# Screening crystals of space group Amm2 for a chosen maximum zone-centre phonon frequency without LO shift

Goal: among 16 crystals of space group Amm2, a crystal with a maximum zone-centre phonon frequency without LO shift of 300 cm⁻¹ (within 20 cm⁻¹). Each candidate was run singly with SevenNet-0 in SevenNet. Earlier calculations had given the mean nearest-neighbour distance for every candidate. These values are listed below.

| candidate | mean nearest-neighbour distance (Å) |
|---|---|
| Y4ZrHfO10 | 2.137 |
| Ta2NbP3 | 2.543 |
| YVCoAg | 2.510 |
| IrMoO5 | 1.907 |
| Y2Al2SiGe | 2.787 |
| MgHg3Se2S2 | 2.582 |
| TiWSi4 | 2.554 |
| Rb2CuAuO4 | 2.116 |
| Nb3Mo2C2N3 | 2.219 |
| Hf3CoNiSi3 | 2.455 |
| Sc2SiGe | 2.641 |
| Zr2GaTlO6 | 2.064 |
| NbInSn2O6 | 2.016 |
| Li4TaAlO6 | 1.887 |
| BaSrTa2O6 | 2.192 |
| Zn3Pt10Sn3 | 2.688 |

For crystals of space group Amm2, earlier results showed mean nearest-neighbour distance and maximum zone-centre phonon frequency without LO shift moving in opposite directions: where the mean nearest-neighbour distance was larger, the maximum zone-centre phonon frequency without LO shift was mostly lower. The candidates were chosen accordingly.

Started with Y4ZrHfO10, which gave 691 cm⁻¹. To bring the value down toward the target, a larger mean nearest-neighbour distance was tried: Sc2SiGe, at 2.641 Å, which gave 300 cm⁻¹. That matched the target of 300 cm⁻¹ within the tolerance, and the search among crystals stopped here.